This memo describes a search for the biaxial strain in the (0001) plane at which Mg2ZnO3 (P-3m1) has a mean nearest-neighbour distance of 2.0939 Å, within 0.0030 Å. Each run is a calculation with PBEsol in the unnamed plane-wave code. The available settings are limited to -2.4, -1.2, 0, +1.2 and +2.4 %, and no runs are possible between or beyond them.

A first run at 0 % gives 2.1084 Å. The value so far is too high. Since stretching a crystal usually moves its atoms apart, the next run moves to −1.2 %, which gives 2.0954 Å. This is within the tolerance, so the search ends here after two runs.